My aim is a crystal among 9 crystals that contain arsenic with a minimum optical phonon frequency of 158.14 cm⁻¹, give or take 3.00 cm⁻¹. I run LDA calculations in SIESTA 5.4.2 for one candidate after another. Here are the known values of the bulk modulus for the candidates, taken from earlier calculations.

| candidate | structure | bulk modulus (GPa) |
|---|---|---|
| In2BiAs | P-4m2 | 47.49 |
| MgSiAs2 | I-42d | 65.28 |
| Mg2HgAsP | P3m1 | 66.16 |
| GaAs | wurtzite | 73.40 |
| MgZnAsI | P3m1 | 31.64 |
| AlBAsN | R3m | 156.37 |
| GaInAsN | P3m1 | 95.82 |
| Zn2AsI | R3m | 40.19 |
| Al2AsP | R3m | 79.77 |

For crystals that contain arsenic, the minimum optical phonon frequency is mostly higher where the bulk modulus is higher, according to earlier results. This guided my choice.

1. First I calculated Zn2AsI, and the minimum optical phonon frequency is 34.20 cm⁻¹.
2. Since the result is too low, I moved to GaInAsN, whose bulk modulus is higher at 95.82 GPa. The result is 67.32 cm⁻¹.
3. The value is too low. So the next pick is AlBAsN, whose bulk modulus is higher, at 156.37 GPa. It gives 156.32 cm⁻¹.

With this result, I have found the crystal I was looking for, after three runs.